**Determining the biaxial strain in the (0001) plane that yields a target density in W4Se3S5 (P3m1)**

For W4Se3S5 (P3m1), the biaxial strain in the (0001) plane is to be found at which the density equals 9.25 g/cm³ within 0.03 g/cm³. To this end, a series of calculations is performed in UPET with PET-OMAD-S+D3(BJ). Runs were possible at -3, -2, -1 and 0 % only, and the discussion below is confined to these settings.

Beginning at -2 %, the first run returns 9.31 g/cm³. At 0 %, the calculation gives 9.02 g/cm³. This setting was selected because the preceding value was too high and because stretching a crystal usually lowers its density. As the target is enclosed by the results at -2 % and 0 %, the search continues at -1 %, which lies within this interval, and gives 9.16 g/cm³. It follows that none of the available settings satisfies the criterion. The target of 9.25 g/cm³ lies between the values obtained at -2 % and -1 %, two neighbouring settings, but each deviates by more than the tolerance. The smaller deviation belongs to -2 %, at 9.31 g/cm³. By linear interpolation, the target would be reached at approximately -1.6 %.